Search over the biaxial strain in the (111) plane for a specified density in AlAs (zinc blende)

For AlAs (zinc blende), we look for the biaxial strain in the (111) plane giving a density of 3.68 g/cm³, accepting results within 0.01 g/cm³. The calculations use r2SCAN in VASP 6.6.1. Only the settings -1, -0.5, 0, +0.5 and +1 % are available for runs in this workflow.

The first run, at 0 %, gives 3.70 g/cm³. Because stretching a crystal usually lowers its density and the current value is too high, the workflow selects +1 % as the next setting. It returns 3.64 g/cm³. A straight line through the last two runs reaches the target at about +0.33 %. The nearest available setting is +0.5 %, which gives 3.67 g/cm³. With this value inside the tolerance, the workflow finishes.

For reference, the runs are tabulated below in the sequence in which they were made.

\begin{tabular}{lr}
\hline
strain (\%) & density (g/cm³) \\
\hline
0 & 3.70 \\
1 & 3.64 \\
0.5 & 3.67 \\
\hline
\end{tabular}